Our aim is a work function of 3.995 eV for LaBr2 (single layer), within 0.007 eV. The setting to vary is the biaxial strain in its plane, and each run is an r2SCAN+D3(BJ) calculation in GPAW 26.7.0. Structural relaxation was done in a separate step with PBE, ahead of these calculations. Runs can be done at 0, +1, +2 and +4 %, but not at any setting in between or beyond.

Our starting point is +2 %, which gives 3.960 eV. That is too low, and one run does not show which way to go, so a second run is made at +1 %. It gives 3.996 eV. That is close enough to the target of 3.995 eV, so the search ends after two runs.